# Dependence of the volume per atom of Si7Ge (R-3m) on biaxial strain in the (0001) plane

The aim was to find the biaxial strain in the (0001) plane that brings the volume per atom of Si7Ge (R-3m) to 22.061 Å³, within 0.040 Å³. The calculations used LDA in SIESTA 5.4.2. The calculations are limited to 0, +0.8, +1.6 and +2.4 %.

The initial run at 0 % resulted in 21.541 Å³.

So far the result is too low. It is known that stretching a crystal usually gives it more volume. The search therefore moves to +0.8 %. There the value is 21.810 Å³.

A straight line through the last two runs reaches the target at about +1.55 %. The nearest available setting is +1.6 %, which gave 22.083 Å³.

This lies within the tolerance of the target value. No further runs are needed.